At which pressure does the band gap of SnBr4 (P2_1/c) reach 2.71 eV, within 0.02 eV? Calculations with r2SCAN+D3(BJ) in VASP 6.6.1 can answer this. Runs were possible at a fixed set of settings only. These were 0, 2, 4 and 6 GPa.

We start at 4 GPa. The result is 2.59 eV. This falls short of the target. A single run cannot show the trend, so we test 6 GPa. It gives 2.49 eV.

Draw a straight line through the last two points. It reaches the target near 1.6 GPa. At 2 GPa, the nearest option, the result is 2.72 eV. That is within the tolerance, and the search ends.